This search goes through 13 crystals of space group P3m1, calculating the band gap of each in turn with PBE0 in PySCF, until one reaches 1.378 eV within 0.100 eV. All crystal structures had been relaxed with PBEsol before these calculations. Listed below: the known mean atomic mass of all candidates.

```
candidate,mean atomic mass (u)
Cd4TeSeS2,90.04
B2SbAs,54.58
Al3SbAs2,58.76
Cu2ICl,72.36
AlCuTe2,86.43
ScAlGaN3,30.61
HgZnTe2,130.29
GaIn3Sb2As2,100.94
ScAlN2,24.99
InBN2,38.41
GaIn3As2P2,78.25
GaAlAs2,61.64
Si5Ge3,44.79
```

Among crystals of space group P3m1, earlier results show that a higher mean atomic mass mostly goes with a smaller band gap, and the choice follows this.

First up: ScAlGaN3, with a band gap of 3.305 eV.

Since the result exceeds the target, Cu2ICl follows, with a higher mean atomic mass of 72.36 u, and yields 2.252 eV.

Linear estimate: a mean atomic mass near 107.01 u. The closest remaining candidate is GaIn3Sb2As2 at 100.94 u, which yields 0.000 eV.

From the last two results, a straight line points to a mean atomic mass near 83.45 u. Running AlCuTe2, at 86.43 u, gives 0.512 eV.

With the value too low, GaIn3As2P2 is tried next for its lower mean atomic mass of 78.25 u. Result: 1.319 eV.

This crystal is the one sought, matching 1.378 eV. The search ends after five runs.